Here's a search for the pressure at which NbC (rock salt) has an elastic constant C11 of 766 GPa (tolerance 4 GPa). All runs are PBEsol, done in VASP. Keep in mind that runs are only possible at 0, 2.5, 5 and 7.5 GPa, so the answer has to be one of those settings.

The first setting tried is 0 GPa, which gives 719 GPa. Since the first run used an extreme setting and its value was too low, the search can only move one way from there. The next run, with 2.5 GPa, gave 743 GPa.

Going by a straight line through the previous two points, the target should be near 4.9 GPa. At 5 GPa, the nearest setting on offer, the result is 766 GPa. That's within the tolerance, so the search is done.